## Finding a crystal with the right elastic constant C13 among crystals that contain lead

Among 11 crystals that contain lead, which one has an elastic constant C13 of 45.97 GPa, within 1.00 GPa? We calculate the elastic constant C13 one candidate at a time with PBE in GPAW. From earlier calculations we already know the formation energy of each candidate, which is listed here:

| candidate | structure | formation energy (eV/atom) |
|---|---|---|
| CdPb2Te3 | P-3m1 | −0.3553 |
| PbTiO3 | P4mm | −2.2976 |
| Sr2TiPbO6 | P4mm | −2.3550 |
| SnPbTe3 | R3m | −0.1875 |
| SnPbTe2 | R-3m | −0.3391 |
| MoGePbO6 | P312 | −1.6485 |
| SrPbF4 | R-3m | −3.1364 |
| LaSnPb2 | P4/mmm | −0.4917 |
| Ca2PbF6 | P-3m1 | −3.3710 |
| MgPb3 | P-6m2 | −0.0159 |
| K2Si2Pb2O7 | P-3 | −2.0857 |

What guides the choice is a trend in earlier results for crystals that contain lead: where the formation energy is higher, the elastic constant C13 is mostly lower. Beginning with K2Si2Pb2O7, we get an elastic constant C13 of 13.10 GPa. Since that is too low, Ca2PbF6, with a lower formation energy of −3.3710 eV/atom, is next. Result: 56.72 GPa. Drawing a straight line through the last two points, the target should sit near a formation energy of −3.0542 eV/atom. The closest remaining candidate is SrPbF4, at −3.1364 eV/atom, which gives 50.47 GPa. We're above the target, so we pick Sr2TiPbO6, whose formation energy of −2.3550 eV/atom is higher. That gives 63.60 GPa. Contrary to the rule of thumb, Sr2TiPbO6 ends up further from the target. Clearly more than the formation energy matters, but the search continues. We're above the target, so we pick PbTiO3, whose formation energy of −2.2976 eV/atom is higher. That gives 46.48 GPa. This is the one we wanted, and the search ends after five runs.